The aim was to find which of 11 crystals that contain oxygen had an effective electron mass of 0.539 mₑ, within 0.020 mₑ. The effective electron mass was calculated with PBEsol in FLEUR MaX-R8.1, one candidate at a time. The geometries used here came from an earlier relaxation with PBE. Before the search, the band gap of each candidate was known from earlier calculations. The values were these.

```
candidate,band gap (eV)
AlInO3 (R32),2.242
LiBiO2 (R-3m),1.092
SrCaO2 (R-3m),3.299
GaInO3 (P6_3/mmc),1.216
RbBiO2 (R-3m),0.769
LaY2ScO6 (R3),4.212
LaLuO3 (P3m1),3.999
Si3SnO8 (Immm),3.199
KBiO2 (R-3m),0.859
Li2TaNbO6 (R-3),2.768
NaBiO2 (R-3m),0.904
```

Since earlier results for crystals that contain oxygen had mostly paired a larger band gap with a larger effective electron mass, this relation was used to pick the next candidate.

The search started with Si3SnO8, for which the result was 0.329 mₑ. A result that low called for a larger band gap. The next candidate, LaY2ScO6, with a band gap of 4.212 eV, gave 0.792 mₑ. A linear estimate from the last two results placed the target near a band gap of 3.658 eV. The closest remaining candidate was LaLuO3, at 3.999 eV, which gave 1.154 mₑ. Contrary to the rule of thumb, LaLuO3 gave a result further from the target. The band gap evidently did not decide everything, and the search continued. Since the value was above the target, the search moved to a smaller band gap with SrCaO2, at 3.299 eV, which gave 0.538 mₑ. This crystal was the one sought, and no further candidates were examined.